Selection by density among crystals of three elements

Target: a density of 3.9 g/cm³ within 0.3 g/cm³, among 10 crystals of three elements. Each candidate is calculated in turn with PBE in VASP 6.6.1.

The candidates, with their known mean atomic mass:

```
candidate	structure	mean atomic mass (u)
GaBiSe4	P4/mmm	99.10
Na4AgS3	R-3m	37.00
IrReS4	F-43m	84.45
Mn2Te3S	P4mm	87.46
GaIn2N	P4/mmm	78.34
K2BO3	P6/mmm	22.83
As2CO3	P-3m1	34.98
TaAgS2	P-3m1	88.23
Cu6Au9Ru5	P1	132.97
Tb3YPb	P3m1	154.58
```

For crystals of three elements, earlier results link a higher mean atomic mass mostly to a higher density. The search uses this to choose candidates. Starting with Cu6Au9Ru5 gives 14.5 g/cm³. This is too high, so a crystal with a lower mean atomic mass comes next: K2BO3, with 22.83 u. It gives 1.8 g/cm³. By a straight line through the last two results, the target lies at a mean atomic mass of about 41.04 u. Na4AgS3 (37.00 u) is nearest and yields 2.9 g/cm³. The result is too low, so GaIn2N follows, with a higher mean atomic mass of 78.34 u. It yields 7.2 g/cm³. Search ended without a match after four runs. From the results and the search rule, the wanted crystal should have a mean atomic mass between 37.00 u and 78.34 u, but no untried candidate falls in that range. Closest result: Na4AgS3, at 2.9 g/cm³.